Finding the share of Se replaced by Te at which Ti2Se3S (single layer) reaches a target mean nearest-neighbour distance

The mean nearest-neighbour distance of Ti2Se3S (single layer) should come to 2.575 Å, within 0.006 Å. Calculations in GPAW 26.7.0 with LDA show at which share of Se replaced by Te this happens. Runs are possible only at 0, 33.3, 66.7, 83.3 and 100 %.

The first run, at 83.3 %, gives 2.529 Å. That is too low. One run does not show which way to go, so a second run follows at 100 %. It gives 2.576 Å. This meets the target of 2.575 Å within the tolerance, and the search stops. To reach 2.575 Å exactly, interpolation suggests a setting of about 99.6 %.